This section shows how the biaxial strain in the (110) plane needed for a volume per atom of 14.43 Å³ in SrWO4 (I4_1/a) can be found by calculation. We accept a deviation of 0.04 Å³ and use r2SCAN in VASP. The calculations can be carried out only at the following settings: -3.6, -2.4, -1.2 and 0 %.

A first calculation is made at −3.6 %. The result is 14.14 Å³. The current value is too low. From physics we expect the following: stretching a crystal usually gives it more volume. Following this, we continue with −2.4 % and obtain 14.31 Å³.

If we draw a straight line through the last two runs, it meets the target at roughly −1.6 %. We therefore take the nearest available setting, −1.2 %, and obtain 14.53 Å³. No available setting gives a result within the tolerance. The neighbouring settings −2.4 % and −1.2 % give results on either side of the target of 14.43 Å³, yet both miss it. Of these, −1.2 % comes closest, with 14.53 Å³. Interpolating linearly between them, we would expect the target at about −1.7 %.